For Si5GeN8 (Pm), I want the biaxial strain in the (010) plane that puts the minimum direct gap at 4.15 eV, within 0.02 eV. The runs use LDA in VASP. The available settings are 0, +0.8, +1.6 and +2.4 %, and I have no runs between them.

Starting at 0 %, I get 4.22 eV. At the extreme setting used first, the computed value is too high. The remaining settings lie on a single side, and +0.8 % is taken next. It gives 4.15 eV. This is within the tolerance, so I stopped after two runs.